# Matching a wanted density of states near the Fermi level within a set of crystals of space group Pnma

This brief records a search among 9 crystals of space group Pnma for a density of states near the Fermi level of 0.262 states/eV per atom (tolerance 0.007 states/eV per atom). Each candidate is calculated in turn with GPAW 26.7.0 at the LDA level.

The table below lists the mean nearest-neighbour distance of each candidate, taken from previous calculations.

```
candidate  mean nearest-neighbour distance (Å)
NiSi                                     2.246
HfSi                                     2.552
TiB                                      2.052
PdSi                                     2.412
NiGe                                     2.298
ZrSi                                     2.570
PtSi                                     2.407
NiB                                      1.929
PdB                                      2.005
```

Previous calculations on crystals of space group Pnma show that a lower density of states near the Fermi level is mostly found together with a larger mean nearest-neighbour distance. The next candidate is chosen with this in mind.

TiB is calculated first. Its density of states near the Fermi level is 0.503 states/eV per atom. The result is too high, so a crystal with a larger mean nearest-neighbour distance is taken next: ZrSi, with a mean nearest-neighbour distance of 2.570 Å. It gives 0.267 states/eV per atom. This candidate satisfies the target within the tolerance, which completes the search after two runs.